# Tuning the mean nearest-neighbour distance of MgZnO2 (I-42d) by biaxial strain in the (001) plane

The question is which biaxial strain in the (001) plane brings the mean nearest-neighbour distance of MgZnO2 (I-42d) to 1.9893 Å, within 0.0006 Å. It is answered by MACE-MPA-0 calculations carried out with MACE. Runs are available at -0.75, 0, +0.75 and +1.5 % and at no intermediate or further settings.

The first run, at 0 %, gives 1.9911 Å.

The result so far is too high. Since stretching a crystal usually moves its atoms apart, the next run used -0.75 %, which gave 1.9881 Å.

Since -0.75 % and 0 % are neighbours and their results bracket 1.9893 Å without either falling within the tolerance, no setting satisfies the search. The nearest result, 1.9881 Å, belongs to -0.75 %. By linear interpolation the target would be reached at about -0.45 %.